**A crystal with a chosen minimum direct gap among films with (111) faces**

The task is to find, among 16 films with (111) faces, a crystal whose minimum direct gap is 5.0 eV within 0.2 eV. Calculations with PBEsol in Quantum ESPRESSO treat one candidate after another. Previous calculations supply the following values of mean nearest-neighbour distance:

\begin{tabular}{lrrr}
\hline
candidate & crystal structure & film & mean nearest-neighbour distance (Å) \\
\hline
Ag8SO3(111) & – & 11 Å, S at the surface & 2.0822 \\
CaCl2(111) & fluorite & 15.3 Å & 2.8607 \\
BaCl2(111) & fluorite & 12.5 Å & 3.1198 \\
Li2S(111) & antifluorite & 13.1 Å & 2.4278 \\
Si3F(111) & – & 9 Å, H-capped, F at the surface & 1.9821 \\
PbF2(111) & fluorite & 10.2 Å & 2.4826 \\
Mg2Sn(111) & antifluorite & 11.7 Å & 2.8653 \\
SrF2(111) & fluorite & 13.2 Å & 2.4751 \\
Na3AgO2(111) & – & 13 Å, Ag at the surface & 2.3865 \\
CaBrCl(111) & – & 8 Å, Br at the surface & 2.8960 \\
CdF2(111) & fluorite & 12.5 Å & 2.3350 \\
Na2O(111) & – & 13 Å, Na at the surface & 2.3943 \\
Ag8SeO3(111) & – & 11 Å, Se at the surface & 2.0948 \\
Rb2Se(111) & antifluorite & 4.6 Å & 3.4449 \\
Li2O(111) & – & 13 Å, Li at the surface & 1.9790 \\
Si3Br(111) & – & 10 Å, H-capped, Br at the surface & 2.2929 \\
\hline
\end{tabular}

The choice of candidate follows a pattern seen earlier for films with (111) faces. Where the mean nearest-neighbour distance is larger, the minimum direct gap is mostly larger as well. For Na2O(111), calculated first, the result is 1.7 eV. Since the value falls short of the target, BaCl2(111) follows, with a larger mean nearest-neighbour distance of 3.1198 Å. It yields 5.6 eV. A straight line through the last two results puts the target at a mean nearest-neighbour distance of about 3.0082 Å. Of the remaining candidates, CaBrCl(111) comes nearest, with 2.8960 Å, and it gives 4.9 eV. The search stops here, since this crystal meets the requirement. It took three runs.